At which biaxial strain in the (100) plane does the mean nearest-neighbour distance of Fe3CoNi8 (Pmmm) reach 2.490 Å, within 0.002 Å? MACE-MPA-0 calculations in MACE 0.3.16 are used to find out. Calculations are available only at -2.25, -1.5, -0.75 and 0 %.

The search begins at 0 %, with a result of 2.498 Å. The search moves to -1.5 %, because the value is too high and stretching a crystal usually moves its atoms apart. The result there is 2.472 Å.

By a linear estimate, the target lies at about -0.46 %. The next run uses -0.75 %, the nearest available, and gives 2.491 Å. With the result this close to 2.490 Å, within the tolerance, no further runs are needed. The search took three runs.

Below is a list of all runs, from first to last.

| strain (%) | mean nearest-neighbour distance (Å) |
|---|---|
| 0 | 2.498 |
| -1.5 | 2.472 |
| -0.75 | 2.491 |